Which of 9 crystals that contain cadmium has an effective electron mass of 0.210 mₑ, within 0.008 mₑ? The effective electron mass is calculated for one candidate at a time, with r2SCAN in the unnamed code. The following table gives the minimum direct gap of the candidates, as obtained in earlier calculations.

| candidate | structure | minimum direct gap (eV) |
|---|---|---|
| Zn3CdO4 | Pmm2 | 0.68 |
| Cd3TeSeS | Imm2 | 0.96 |
| Zn2Cd3Te3S2 | R3m | 0.37 |
| ZrCdN2 | P3m1 | 1.66 |
| Mg4ZnCdO6 | Pm | 3.19 |
| ZnCdSn2O6 | R3 | 2.06 |
| Cd2SiSnO6 | R3 | 2.40 |
| Cd2P2O7 | C2/m | 4.30 |
| ZnCd2Se2S | I-4m2 | 1.32 |

Among crystals that contain cadmium, a larger minimum direct gap has mostly been found together with a larger effective electron mass in earlier results. The search makes use of this. The first candidate is Cd3TeSeS, and its effective electron mass comes out as 0.103 mₑ. The value is below the target, which points to a larger minimum direct gap. Accordingly, ZnCdSn2O6 (minimum direct gap 2.06 eV) is calculated and gives 0.212 mₑ. The result falls within the tolerance, and the search among the crystals stops here after two runs.